### Searching crystals of space group Pm for a given density

Question: which of 11 crystals of space group Pm has a density of 8.997 g/cm³, within 0.200 g/cm³? The density is calculated with SevenNet-l3i5 in SevenNet, one candidate at a time. Already known for every candidate is its mean atomic mass:

| candidate | mean atomic mass (u) |
|---|---|
| Mg3Al2Si3N8 | 20.2 |
| NiPdIr2Si4 | 82.7 |
| In8As3P5 | 81.1 |
| Hf2Si3PbN8 | 54.3 |
| Zr4Nb2CN5 | 52.7 |
| Ga4In2SbAs4P | 80.1 |
| ZrHfGeSnO8 | 49.1 |
| KLiH2O2 | 13.3 |
| NiPd3Ru2Si3 | 73.8 |
| TaV3B4 | 47.1 |
| SrPbS2O6 | 45.5 |

The choice uses a trend from earlier results for crystals of space group Pm: where the mean atomic mass is higher, the density is mostly higher.

Starting with ZrHfGeSnO8, the calculation gives 6.735 g/cm³.

Since the value is too low, the next candidate has a higher mean atomic mass: NiPd3Ru2Si3, with 73.8 u. Result: 8.938 g/cm³.

This matches the target of 8.997 g/cm³, so this crystal is the one sought. The search ends after two runs.